**Solution sheet: product of resistivity and mean free path of crystals of space group I4/mmm**

Among 9 crystals of space group I4/mmm, which one has a product of resistivity and mean free path of 7.2 ×10⁻¹⁶ Ω m², within 0.3 ×10⁻¹⁶ Ω m²? Calculations with PBEsol in VASP check one candidate at a time.

We already have the volume per atom of each candidate from earlier calculations. They are listed below.

\begin{tabular}{lr}
\hline
candidate & volume per atom (Å³) \\
\hline
Mn2NiPd & 13.21 \\
BaMg4 & 30.97 \\
CaNi2Si2 & 14.92 \\
AlCu2Se2 & 17.21 \\
TaAl2 & 16.37 \\
Ti3Pd2 & 15.58 \\
CoNiPt2 & 12.88 \\
LiTi2 & 17.70 \\
CoCu2 & 11.04 \\
\hline
\end{tabular}

Among crystals of space group I4/mmm, earlier results link volume per atom and product of resistivity and mean free path. A larger volume per atom mostly means a larger product of resistivity and mean free path. We pick candidates on that basis.

The first candidate is AlCu2Se2. Its product of resistivity and mean free path comes out as 16.0 ×10⁻¹⁶ Ω m².

The value is too high. A smaller volume per atom should help, so we try CoCu2 (11.04 Å³). It gives 7.3 ×10⁻¹⁶ Ω m².

The result meets 7.2 ×10⁻¹⁶ Ω m². This is the crystal we sought, found after two runs.